The search covers 12 crystals of two elements, with the goal of an effective hole mass of 0.445 mₑ to within 0.100 mₑ. Candidates are calculated one by one with LAK as implemented in VASP 6.6.1. Before these calculations, the structures had been relaxed with r2SCAN. For each candidate, the minimum direct gap has already been calculated. These values are given in the table that follows.

```
candidate	minimum direct gap (eV)
SnC (P6_3mc)	1.451
Si2Sn3 (Cm)	0.856
HfO2 (P4_2/mnm)	4.677
TiO2 (C2/m)	3.580
Ga3Fe (P4_2/mnm)	1.100
ZrSe2 (Pca2_1)	1.267
ZrO2 (C2/m)	5.274
SnS (Pnma)	1.712
SiC (R3m)	4.096
Y2Se3 (Immm)	2.432
P2Se5 (Fdd2)	1.095
Si5Sn3 (Pm)	0.847
```

Earlier results for crystals of two elements indicate that the minimum direct gap and the effective hole mass mostly rise together. Candidates with a larger minimum direct gap are therefore expected to have a larger effective hole mass.

The first candidate is HfO2, whose effective hole mass comes out as 1.952 mₑ. Because the last result is too high, the search moves to a crystal with a smaller minimum direct gap, namely Y2Se3 (2.432 eV). The result is 0.435 mₑ. This crystal meets the target of 0.445 mₑ within the tolerance, and the search ends after two runs.